Calculations with r2SCAN+D3(BJ)-ATM in the unnamed code determine the share of Zn replaced by Cd that brings the longitudinal speed of sound of MgZnSeS (P3m1) to 4.82 km/s within 0.03 km/s. Of all settings, only 0, 33.3, 66.7 and 100 % can be used for runs.

Starting at 0 %, the result is 5.06 km/s. 33.3 % is tried next, as the first run, made at the outermost setting, came out too high and left settings on one side only. Result: 4.84 km/s. That matches 4.82 km/s within tolerance, and the search stops here, after two runs.